## Pressure as a route to a target density in Ta2Co3Mo3 (Amm2)

The pressure is varied until the density of Ta2Co3Mo3 (Amm2) comes to 12.231 g/cm³, within 0.030 g/cm³. The runs use EAM in LAMMPS 22 Jul 2025. The available settings are 0, 2.5, 5, 7.5 and 10 GPa, and no others can be run.

At 2.5 GPa, the first value is 11.887 g/cm³. So far the result is too low. It is known that pressure raises the density. This points to 7.5 GPa as the next setting, which gives 12.217 g/cm³. This is within the tolerance. The search is complete.